Here 15 films that contain boron are searched for a minimum direct gap of 1.12 eV, within 0.07 eV, with one candidate at a time calculated by PBE in VASP. The mean nearest-neighbour distance of each candidate is known from earlier calculations and is listed below.

```
candidate	crystal structure	film	mean nearest-neighbour distance (Å)
Al2GaB3P3N3(10-10)	P31m	4.8 Å	1.692
BAs(110)	zinc blende	15.3 Å	2.063
B6As2PN3(10-10)	P31m	8.9 Å	1.623
AlB2SbP2(11-20)	P3m1	7.2 Å	2.056
AlB2P3(11-20)	P3m1	3.4 Å	1.940
BN(110)	–	9 Å, B at the surface	1.526
CsNa2BO3(100)	–	9 Å, O at the surface	1.906
BSb(110)	zinc blende	7.5 Å	2.244
Al5B5P2N8(11-20)	–	7 Å, P at the surface	1.653
AlB2N3(010)	Cm	6.6 Å	1.535
AlInBAs3(11-20)	P3m1	3.9 Å	2.261
LaBO3(010)	P2_1/m	5.1 Å	1.567
InBSbP(11-20)	P3m1	3.9 Å	2.125
B2SbP(11-20)	P3m1	6.9 Å	1.992
AlGaB2N4(11-20)	P3m1	5.8 Å	1.556
```

For films that contain boron, earlier results indicate that the minimum direct gap is mostly smaller where the mean nearest-neighbour distance is larger. The search uses this as a guide. To begin with, Al5B5P2N8(11-20) is calculated and yields 1.84 eV. That is too high, so a crystal with a larger mean nearest-neighbour distance comes next: CsNa2BO3(100), whose mean nearest-neighbour distance is 1.906 Å. It gives 1.74 eV. With the result above the target, InBSbP(11-20) is chosen for its larger mean nearest-neighbour distance of 2.125 Å. It gives 0.96 eV. On a straight line through the two latest results, the target lies near a mean nearest-neighbour distance of 2.080 Å. Among the remaining candidates, BAs(110) (2.063 Å) is closest and yields 1.43 eV. Taken together, the results so far and the rule guiding the search place the sought crystal at a mean nearest-neighbour distance between 2.063 Å and 2.125 Å. None of the candidates not yet computed falls in that range, so the search closes after four runs without a match. The nearest value came from InBSbP(11-20), at 0.96 eV.